The question is which of 13 crystals of three elements has a band gap of 2.8 eV, within 0.2 eV. We calculate the band gap one candidate at a time with GLLB-SC in GPAW 26.7.0. Before these calculations, the structures were relaxed with a different method, PBEsol. We already have the mean atomic mass for all candidates, as shown in the table.

| candidate | mean atomic mass (u) |
|---|---|
| InHO2 (Pmn2_1) | 37 |
| HgZnTe2 (R3m) | 130 |
| Si5Ge6Sn (Cm) | 58 |
| Ta3NbO10 (Pm) | 57 |
| Al2GaP3 (Imm2) | 36 |
| MgSiP2 (I-42d) | 29 |
| MgSiP2 (Pna2_1) | 29 |
| LiNbO2 (P6_3/mmc) | 33 |
| Ge2TeSe (R-3m) | 88 |
| Y2Si2O7 (C2/m) | 31 |
| HfGe2N4 (R3m) | 54 |
| KZnAs (P6_3/mmc) | 60 |
| Sc2InN3 (Immm) | 41 |

Within crystals of three elements, the band gap is mostly smaller when the mean atomic mass is higher, based on earlier results. We lean on that here.

The first candidate is InHO2, and its band gap comes out at 4.1 eV.

That is too high, so we move to a crystal with a higher mean atomic mass: HfGe2N4, at 54 u. It gives 2.1 eV.

A straight line through the last two results puts the target at a mean atomic mass of about 48 u. Of the crystals left, Sc2InN3 comes nearest, at 41 u, and it gives 2.7 eV.

That matches the target of 2.8 eV, and the search ends with this crystal.